Which biaxial strain in the (001) plane gives BAs (zinc blende) a Poisson's ratio of 0.176, within 0.002? Runs with PBEsol in Quantum ESPRESSO settle this. Only -2.4, -1.2, 0, +1.2 and +2.4 % may be used as settings for the runs.

We start at 0 % and obtain 0.151. This is too low, and one run does not show which way to go, so a second run is made at -2.4 %. It gives 0.177.

This falls within the tolerance, which ends the search. By interpolation, the setting for exactly 0.176 is about -2.31 %.